**Search over strain along [010] under uniaxial stress for a target mean nearest-neighbour distance of Sb2Se3 (Pnma)**

Using VASP 6.6.1 with PBE+D3(BJ), I looked for the strain along [010] under uniaxial stress at which the mean nearest-neighbour distance of Sb2Se3 (Pnma) came to 2.694 Å, allowing a deviation of 0.001 Å. The set of settings open to calculation was -1.5, 0, +1.5 and +3 %, and nothing else.

Starting at +3 %, I got 2.697 Å.
With the result too high, I used the fact that stretching a crystal usually moves its atoms apart to pick the side of the next step. 0 % gave 2.691 Å.
From a linear estimate based on the last two runs, the target lay at about +1.5 %. I used +1.5 %, the nearest setting available, and got 2.694 Å.
With that run inside the tolerance, the search was complete after three runs.

For reference, these were all the runs, in the order they were done:

```json
[
  {"strain (%)": 3, "mean nearest-neighbour distance (Å)": 2.697},
  {"strain (%)": 0, "mean nearest-neighbour distance (Å)": 2.691},
  {"strain (%)": 1.5, "mean nearest-neighbour distance (Å)": 2.694}
]
```